At which pressure does the volume per atom of Li2TaNbO6 (P4/m) reach 11.410 Å³, within 0.030 Å³? Calculations with MACE-MPA-0 in MACE should answer this. Calculations can be done at 0, 2, 4, 6 and 8 GPa and at no other setting.

Run one is at 0 GPa and yields 11.724 Å³. We are too high at the moment. Since pressure lowers the volume per atom, 4 GPa is the sensible next step. It comes out at 11.409 Å³. That is within the tolerance, so the search stops here. For exactly 11.410 Å³, interpolation between the runs gives roughly 3.99 GPa.